This section reports on a search among 12 crystals that contain oxygen for one with a minimum direct gap of 2.52 eV, with a tolerance of 0.10 eV. Each candidate is calculated in turn with HSE06 in VASP 6.6.1. All calculations start from structures that had previously been relaxed with PBE+D3(BJ). The table below gives the known mean atomic mass for every candidate.

```
candidate,structure,mean atomic mass (u)
YScO3,P3m1,36.37
Ta2BiPS4O4,Cm,66.17
TiHgBi2O6,P4mm,76.24
TaMo2SbO11,R3m,44.71
MgSn3O4,Pmm2,55.55
TiZnBi2O6,P4mm,62.72
MgH2O2,P-3m1,11.66
GeSn3O8,P2/m,46.40
AgBiO2,P4mm,87.21
ZrP2H2O6,P-3m1,22.83
SnPbO2,P4mm,89.48
V2O5,Cmcm,25.98
```

Earlier results for crystals that contain oxygen show that those with a higher mean atomic mass mostly have a smaller minimum direct gap, and this guides the choice of candidates. The search started from V2O5, for which the calculated minimum direct gap is 3.80 eV. Because the result is too high, a candidate with a higher mean atomic mass followed, namely GeSn3O8 with 46.40 u. The calculated value is 3.47 eV. The last result is too high, so a crystal with a higher mean atomic mass was taken next: TiZnBi2O6, with a mean atomic mass of 62.72 u. It gave 3.31 eV. As the value is too high, the search moved to a higher mean atomic mass, taking TiHgBi2O6 (76.24 u). The outcome was 3.32 eV. The result for TiHgBi2O6 did not follow the rule of thumb and moved away from the target. The mean atomic mass is therefore not the sole determinant, and the search continues. Since the value exceeds the target, the next candidate was chosen with a higher mean atomic mass. This is SnPbO2, at 89.48 u, and the result was 2.43 eV. This identifies the crystal sought, and no further candidates need to be examined.